The question was at which pressure the minimum direct gap of SiGeP2 (P3m1) reached 1.25 eV, within 0.02 eV. It was answered with rVV10 calculations in the unnamed code. Runs were available for 0, 0.5, 1 and 2 GPa, and only for these.

The run at 0.5 GPa came first and yielded 1.15 eV. The first value fell short of the target, and a second run at 2 GPa was needed to find the direction. It gave 0.91 eV. Taking a straight line through the previous two runs, the target lay at about −0.13 GPa. 0 GPa was the nearest setting available and gave 1.25 eV. This was within the tolerance, and the search ended after three runs.